Using PW91 in VASP, we work through 14 crystals that contain nickel, one at a time, in search of a Fermi velocity of 4.411 ×10⁵ m/s within 0.070 ×10⁵ m/s. The calculations start from crystal structures relaxed with PBE.

The mean atomic mass of each candidate is already known and appears in the following table.

```
candidate  structure  mean atomic mass (u)
NiCuAuPt        Pmm2                128.57
FeNi            R-3m                 57.27
FeNi            C2/m                 57.27
TaNiWMo        F-43m                129.86
AlNiWMo        F-43m                 91.37
Fe2CoNi         P2/m                 57.33
CoNiAs2        P-3m1                 66.87
MgZnFeNi        Pmm2                 51.06
NbNiWMo        F-43m                107.85
ZnFeNiAu        Pmm2                 94.22
VNiPt           Imm2                101.57
TiNiWMo        F-43m                 96.59
AlNi            Pmmn                 42.84
Fe2Ni         I4/mmm                 56.79
```

For crystals that contain nickel, earlier results link a higher mean atomic mass to a mostly lower Fermi velocity, and the search relies on this link.

For the first candidate, NiCuAuPt, the calculation yields 2.602 ×10⁵ m/s.

Since the result is too low, the next candidate has a lower mean atomic mass. We choose MgZnFeNi (51.06 u) and obtain 3.499 ×10⁵ m/s.

We continue with AlNi, whose mean atomic mass is lower at 42.84 u, because the last result is too low. This yields 4.465 ×10⁵ m/s.

This crystal is the one the search looks for, so it ends here.